Among 11 crystals of space group P1, we looked for one with a longitudinal speed of sound of 5.203 km/s, within 0.090 km/s. The longitudinal speed of sound was calculated with MACE-MPA-0 in MACE, candidate by candidate.

Each candidate came with a known mean atomic mass, shown below.

| candidate | mean atomic mass (u) |
|---|---|
| Cu2HgGeS4 | 66.1 |
| ZrHfV2S8 | 52.3 |
| Mg4SiGe3N8 | 28.5 |
| Ru3OsGeSn3 | 115.3 |
| Ni2PdSn4 | 99.8 |
| GaBiSb2Se6 | 99.6 |
| Mg2Zn5CdO8 | 38.5 |
| Ni2PtRuSi2Ge2 | 76.9 |
| ZrHf3Te2S2O4 | 84.2 |
| AlInSO2 | 41.2 |
| Ru2Os2GeSn3 | 126.4 |

For crystals of space group P1, earlier data linked mean atomic mass and longitudinal speed of sound. A higher mean atomic mass mostly came with a lower longitudinal speed of sound. That guided which candidate we tried.

1. First came Ru3OsGeSn3. Its longitudinal speed of sound was 4.688 km/s.
2. This was too low. We picked Ni2PdSn4, with a lower mean atomic mass of 99.8 u. The result was 4.132 km/s.
3. The result for Ni2PdSn4 moved away from the target. This went against the rule of thumb. So mean atomic mass was not all that counted. The search went on. Since the result lies below the target, the next candidate has a lower mean atomic mass. It is Cu2HgGeS4, at 66.1 u, and it gives 3.407 km/s.
4. Against the rule of thumb, Cu2HgGeS4 took us further from the target. Clearly mean atomic mass was not the only factor. The search continued. With the result below the target, we turned to Mg4SiGe3N8, whose mean atomic mass of 28.5 u is lower, and found 7.552 km/s.
5. A straight line through the last two results put the target at a mean atomic mass of about 49.8 u. Of the crystals left, ZrHfV2S8 came nearest, with 52.3 u. It gave 5.197 km/s.

The crystal matched the target. We stopped here.